The strain along [010] under uniaxial stress is sought at which the band gap of KLiTa2O6 (Pmm2) comes to 2.31 eV (tolerance 0.01 eV). Method: PBE in Quantum ESPRESSO. The search is restricted to the settings -1.6, -0.8, 0, +0.8 and +1.6 %.

A first run at 0 % yields 2.22 eV. The value falls short of the target. A second run at +0.8 %, to find the direction, gives 2.18 eV. The last two runs, joined by a straight line, point to about -1.80 %. At -1.6 %, the closest available, the result is 2.32 eV. This is within the tolerance of the target, so the search ends.